### Finding the pressure at which TiHgBi2O6 (P4mm) attains a chosen volume per atom

Using LDA in SIESTA, I searched for the pressure at which the calculated volume per atom of TiHgBi2O6 (P4mm) equals 13.6 Å³ to within 0.1 Å³. Calculations can be carried out only at the following settings: 0, 2, 4 and 6 GPa.

The first run, at 0 GPa, gave 14.4 Å³.

Given that pressure lowers the volume per atom, and that the value so far was too high, the appropriate next setting was 2 GPa. At this setting I found 14.1 Å³.

The last two runs, joined by a straight line, point to about 5.3 GPa. At 6 GPa, the closest available setting, I obtained 13.6 Å³.

This is close enough to 13.6 Å³ to fall within the tolerance, so no further runs were needed.